# Determination of the number of layers that yields a prescribed band gap in InSe (C2/m)

The aim is a band gap of 1.226 eV for InSe (C2/m), with a tolerance of 0.030 eV. The required number of layers is located by a series of PBE+D3(BJ) calculations in VASP. The settings considered here are restricted to 1, 2, 3 and 4 layers.

Starting at 3 layers, the calculation gives 1.331 eV. The result exceeds the target. A second run, at 1 layer, is needed to establish the direction, and it gives 1.733 eV. The change moved the value away from the target. A run on the opposite side, at 4 layers, yields 1.228 eV. With this value, the target of 1.226 eV is met within the tolerance, so the search was ended after three runs.